### Finding the strain along [111] under uniaxial stress that gives Si (diamond) a chosen phonon-limited hole mobility at 300 K across the stress

The aim here is to find the strain along [111] under uniaxial stress at which the phonon-limited hole mobility at 300 K across the stress of Si (diamond) reaches 1034.7 cm²/(V s), to within 40.0 cm²/(V s). This was done with calculations using r2SCAN in VASP. Mobilities combine HSE06 bands (VASP) with GGA electron–phonon couplings (Quantum ESPRESSO). In practice, runs were possible at the following settings and no others: -0.75, 0, +0.75 and +1.5 %.

Starting at 0 % gives a value of 604.3 cm²/(V s). This is too low. One result is not enough to tell which way to move, so a second run was done at -0.75 %, and it gives 457.2 cm²/(V s).

This moved away from the target, so I went in the opposite direction to +1.5 %, which gives 1195.0 cm²/(V s). A straight line through the last two runs reaches the target at about +1.01 %. The nearest available setting is +0.75 %, which gives 1046.2 cm²/(V s). As this falls within the tolerance, no further runs were needed.